We calculate the mean nearest-neighbour distance of YScGa4N6 (Cm) with r2SCAN in VASP at several values of the biaxial strain in the (100) plane, and stop when it reaches 1.992 Å within 0.001 Å. We restrict the search to -1.6, -0.8, 0, +0.8 and +1.6 %, since the setup allows runs at these settings only.

The first run, at 0 %, gives 1.987 Å. The current value is too low, and stretching a crystal usually moves its atoms apart. The next run therefore uses +0.8 % and returns 1.992 Å. That meets the tolerance, and the search for 1.992 Å ends here.